**GaN (wurtzite): finding the biaxial strain in the (10-10) plane that gives the wanted volume per atom**

At what biaxial strain in the (10-10) plane does the volume per atom of GaN (wurtzite) reach 11.70 Å³, within 0.02 Å³? We answer this with HSE06 calculations in VASP 6.6.1. The calculations can be done at 0, +1, +2 and +3 %. No other settings are available.

The first try is at 0 %, and it gives 11.38 Å³. With the value too low, we look to what we know: stretching a crystal usually gives it more volume. This points to +1 %, which gives 11.53 Å³. The linear estimate from the last two runs is about +2.1 %. The nearest setting is +2 %. There we get 11.69 Å³. That falls within the tolerance. We are done after three runs.